Which of these 11 crystals that contain tin has a Fermi velocity of 7.07 ×10⁵ m/s, within 0.30 ×10⁵ m/s? I answered this with LDA calculations in Quantum ESPRESSO 7.5, one candidate after another. I used structures relaxed with PBEsol as input for these calculations. The candidates and their mean atomic masses, which are already known:

<table>
<tr><th>candidate</th><th>structure</th><th>mean atomic mass (u)</th></tr>
<tr><td>InNiCuSn</td><td>F-43m</td><td>89</td></tr>
<tr><td>MnCoSn2</td><td>Heusler</td><td>88</td></tr>
<tr><td>CuAgPtSn</td><td>F-43m</td><td>121</td></tr>
<tr><td>CuAgPdSn</td><td>F-43m</td><td>99</td></tr>
<tr><td>Au2PdSn</td><td>Heusler</td><td>155</td></tr>
<tr><td>VGe2Sn</td><td>P-4m2</td><td>79</td></tr>
<tr><td>AuSn</td><td>R-3m</td><td>158</td></tr>
<tr><td>MgNi2Sn</td><td>Heusler</td><td>65</td></tr>
<tr><td>SnGeSiC</td><td>Pmm2</td><td>58</td></tr>
<tr><td>CuAgAuSn</td><td>F-43m</td><td>122</td></tr>
<tr><td>CoCuAgSn</td><td>F-43m</td><td>87</td></tr>
</table>

Earlier results for crystals that contain tin show that those with a higher mean atomic mass mostly have a higher Fermi velocity. I use this to guide the choice.

The first run, on CuAgPtSn, gives 9.70 ×10⁵ m/s.

The result is too high. Next is CuAgPdSn, whose mean atomic mass is lower at 99 u, and it gives 10.19 ×10⁵ m/s.

The result for CuAgPdSn moved away from the target, against the rule of thumb, so the mean atomic mass is not all that counts. I continue the search. To bring the value down I go to a lower mean atomic mass: MgNi2Sn at 65 u gives 6.71 ×10⁵ m/s.

Drawing a straight line through the two most recent results, the target corresponds to a mean atomic mass of roughly 69 u. Of the candidates left, VGe2Sn (79 u) is nearest, and its result is 2.36 ×10⁵ m/s.

The rule of thumb fails for VGe2Sn: the result moved away from the target. Clearly the mean atomic mass is not all that matters. I keep searching. To bring the value up I go to a higher mean atomic mass: InNiCuSn at 89 u gives 7.24 ×10⁵ m/s.

This is the crystal I was looking for.